## Screening crystals that contain antimony for a wanted elastic constant C12

We have 8 crystals that contain antimony and want the one whose elastic constant C12 is 16 GPa, within 4 GPa. Each candidate gets its own PBEsol calculation in VASP 6.6.1, one after another.

The earlier calculations give us the mean nearest-neighbour distance of every candidate, as the table shows:

| candidate | structure | mean nearest-neighbour distance (Å) |
|---|---|---|
| Ca2AlSbO6 | Fm-3m | 2.0498 |
| Mg3SbP | P3m1 | 2.6972 |
| GaInSb2 | R3m | 2.6947 |
| MnPdSb | half-Heusler | 2.6500 |
| Na3SbTe4 | Pm-3m | 3.0922 |
| BaTaSbO6 | F-43m | 2.0743 |
| GaInSbP | P4mm | 2.5923 |
| GaTlSb2 | P-4m2 | 2.7231 |

We lean on earlier results for crystals that contain antimony here, which show that those with a larger mean nearest-neighbour distance mostly have a lower elastic constant C12.

1. First up is GaInSbP, which gives 45 GPa.
2. The value lies above the target. A crystal with a larger mean nearest-neighbour distance should help, so GaTlSb2 (2.7231 Å) is next, giving 23 GPa.
3. The result is too high, so a crystal with a larger mean nearest-neighbour distance comes next: Na3SbTe4, with a mean nearest-neighbour distance of 3.0922 Å. It gives 5 GPa.

If you put the results up on the board next to the rule that guided the search, they say the mean nearest-neighbour distance of the crystal we are looking for ought to lie between 2.7231 Å and 3.0922 Å. When we check the candidates we have not tried yet, though, none of them lands in that range. The nearest result was 23 GPa, which came from GaTlSb2.